The share of As replaced by P at which Al2InAs3 (P3m1) attains a chosen lattice parameter c

Using GPAW with PBEsol, we looked for the share of As replaced by P at which Al2InAs3 (P3m1) attains a lattice parameter c of 20.28 Å, accepting results within 0.04 Å. Runs are available at 0, 33.3, 50, 83.3 and 100 % and at no other settings.

The first run, at 33.3 %, gives 20.03 Å. The result is below the target, but from one run the direction to take is unclear. A run at 50 % gives 19.92 Å. That step moved away from the target, so we turned around and tried 0 %, which yields 20.25 Å. This meets the target of 20.28 Å within the tolerance, which concludes the search.

We list the complete sequence of runs below, from first to last.

| share replaced (%) | c (Å) |
|---|---|
| 33.3 | 20.03 |
| 50 | 19.92 |
| 0 | 20.25 |